The aim is to find, among 9 films with (110) faces that contain iridium, one with a surface energy of 1.30 J/m² within 0.06 J/m². Candidates are calculated one after the other with SevenNet-l3i5 in SevenNet 0.13.0. The mean nearest-neighbour distance of each candidate, known from earlier calculations, is listed below.

| candidate | crystal structure | film | mean nearest-neighbour distance (Å) |
|---|---|---|---|
| IrO2(110) | I4_1/amd | 8.2 Å | 1.9517 |
| LiBeCuIr(110) | F-43m | 5.9 Å | 2.3684 |
| Ir(110) | fcc | 12.2 Å | 2.6891 |
| TaMnAlIr(110) | F-43m | 4.3 Å | 2.4839 |
| IrWO5(110) | Amm2 | 6.8 Å | 1.8275 |
| Co2AgIr(110) | Pmmm | 6.4 Å | 2.5283 |
| IrRu(110) | P4/mmm | 5.7 Å | 2.7195 |
| MgIr2Si(110) | Heusler | 4.2 Å | 2.4394 |
| Al2CuIr(110) | Cmme | 6.4 Å | 2.5176 |

Earlier results for films with (110) faces that contain iridium show that those with a larger mean nearest-neighbour distance mostly have a higher surface energy. This trend guides the choice of candidates.

1. We start with IrRu(110), which gives 2.71 J/m².
2. The result exceeds the target. The next candidate therefore has a smaller mean nearest-neighbour distance: IrO2(110) (1.9517 Å), which gives 1.21 J/m².
3. This lies below the target. With its larger mean nearest-neighbour distance of 2.3684 Å, LiBeCuIr(110) is calculated next and gives 1.33 J/m².

The crystal matches the target value 1.30 J/m² within the tolerance, which ends the search.